In this example we had 11 crystals of space group P-1 and wanted to find one with a density of 6.713 g/cm³, within 0.200 g/cm³. We calculated the density with HSE06+D3 in VASP 6.6.1, one candidate at a time.

We already had the mean atomic mass of all candidates, as shown in the table below.

| candidate | mean atomic mass (u) |
|---|---|
| HC4BrN | 20.42 |
| CdH14C14N2Cl2O | 12.05 |
| Bi4Sb2Te3Se4S2 | 122.82 |
| Sb6Te3Se4S2 | 99.56 |
| H5C5SN3 | 9.94 |
| HgH14C14N2Cl2O | 14.64 |
| GaHgCl4 | 68.69 |
| ZnH14C14N2Cl2O | 10.66 |
| PbH22C16Br6N2F2 | 19.73 |
| P2H2C9S2Cl2 | 18.06 |
| NbS3 | 47.27 |

Our choice was guided by earlier results for crystals of space group P-1. In those, a higher mean atomic mass had mostly come with a higher density.

We started with NbS3. Its density was 4.122 g/cm³. Since the value was too low, the next candidate needed a higher mean atomic mass. We took Sb6Te3Se4S2 (99.56 u), which gave 5.754 g/cm³. The result was below the target. We therefore picked Bi4Sb2Te3Se4S2, with a higher mean atomic mass of 122.82 u, and got 6.845 g/cm³. That was close enough, and we had found the crystal we were after.